Screening films that contain scandium for a set value of electron affinity

Among 11 films that contain scandium, one is sought whose electron affinity equals 3.9 eV to within 0.1 eV. Candidates are calculated one by one with PBEsol in GPAW.

The table lists the band gap of each candidate, taken from earlier calculations.

```
candidate         crystal structure    film  band gap (eV)
ScTlSe2(11-20)                 R-3m   5.8 Å           0.55
Sc5AlN6(10-10)                 P31m   5.4 Å           0.98
NaScO2(11-20)                  R-3m   9.4 Å           3.15
Sc2GaInO6(10-10)              P-3m1  11.7 Å           2.01
ScN(11-20)                 P6_3/mmc   5.5 Å           1.04
Sc3InN4(100)                 I4/mmm   4.5 Å           1.38
KScO2(11-20)                   R-3m   4.8 Å           2.26
Sc2Sb2Te5Se(010)                 Cm   8.0 Å           0.32
ScAlInN3(11-20)                P3m1   6.2 Å           0.33
Sc2CS(11-20)                   P3m1   5.6 Å           1.06
Sc3AlN4(100)                 I4/mmm   6.6 Å           0.53
```

Earlier results for films that contain scandium show that those with a larger band gap mostly have a smaller electron affinity. This guides the choice.

1. The search starts with Sc2GaInO6(10-10), which gives 3.5 eV.
2. To raise the value, a candidate with a smaller band gap is taken: Sc3InN4(100), at 1.38 eV. The result is 2.6 eV.
3. Sc3InN4(100) does not follow the expected trend, since its result lies further from the target. The band gap is not the only influence. The search is continued. Since the value is too low, the search moves to a smaller band gap. Sc2Sb2Te5Se(010), with 0.32 eV, gives 4.6 eV.
4. Joining the last two results by a straight line gives a band gap of about 0.69 eV for the target. ScTlSe2(11-20), whose band gap is 0.55 eV, is the nearest remaining choice and gives 3.9 eV.

This crystal fulfils the condition. The search ends after four runs.